At what biaxial strain in the (11-20) plane does the volume per atom of WTeO6 (P6/mmm) reach 15.3 Å³, to within 0.1 Å³? Calculations with PBEsol in VASP answer the question. The choice is limited, as the calculations can be carried out only at -1.2, 0, +1.2 and +2.4 %.

The opening run is made at +1.2 % and returns 15.1 Å³. At this point the value is too low. It is well established that stretching a crystal usually gives it more volume, so +2.4 % is the sensible next step. It gives 15.4 Å³.

This falls within the tolerance of the target, and the search ends after two runs. Exactly 15.3 Å³ would come at roughly +2.00 %, to judge by interpolating between the runs.